## Matching a required electron affinity within single layers

Among 13 single layers, one with an electron affinity of 3.43 eV (tolerance 0.09 eV) is sought. The electron affinity is calculated candidate by candidate using optB88-vdW in CP2K. Previously calculated values of the band gap are as follows for each candidate.

| candidate | band gap (eV) |
|---|---|
| ZrSnS4 | 0.184 |
| Bi5SbTe9 | 0.893 |
| Pb2SeS | 1.554 |
| Bi2Sb4Se9 | 0.690 |
| GaSe | 1.730 |
| InSe | 1.420 |
| Bi4BrCl3O4 | 2.544 |
| ZrIN | 0.757 |
| BiSb3Te6 | 0.798 |
| HfO2 | 5.095 |
| HfS2 | 1.385 |
| HfSe2 | 0.728 |
| CdI2 | 2.607 |

The choice is guided by earlier results for single layers: in these, the electron affinity is mostly smaller where the band gap is larger.

1. The first candidate is HfSe2, with an electron affinity of 5.13 eV.
2. The result exceeds the target, so a crystal with a larger band gap is needed. CdI2, with 2.607 eV, gives 3.91 eV.
3. Too high, so HfO2 is chosen next for its larger band gap of 5.095 eV. Its result is 3.20 eV.

The search ended without a match. Going by the results so far and the rule that guided the search, the wanted crystal should have a band gap between 2.607 eV and 5.095 eV, but none of the untried candidates falls within that range. The closest result was that of HfO2, at 3.20 eV.